### A target band gap among crystals of space group P4/mbm that contain fluorine

Which of 8 crystals of space group P4/mbm that contain fluorine has a band gap of 8.2 eV, within 0.2 eV? We calculate the band gap with r2SCAN in VASP, one candidate after another.

The table below collects the volume per atom of every candidate from earlier calculations.

```
candidate  volume per atom (Å³)
Cs3PtF5                    23.0
Tl3GeF7                    17.1
Cs3CuF5                    22.4
Cs3PdF5                    22.9
K3SiF7                     14.5
Tl3SiF7                    16.4
RbAlF4                     13.6
Cs3NiF5                    22.1
```

For crystals of space group P4/mbm that contain fluorine, earlier results link a larger volume per atom to a mostly smaller band gap, and the search relies on this link. Our first calculation, for Tl3GeF7, gives a band gap of 3.9 eV. Since the result is too low, the next candidate has a smaller volume per atom. We choose RbAlF4 (13.6 Å³) and obtain 8.2 eV. The value lies within the tolerance, so this is the crystal in question and no further candidates need checking.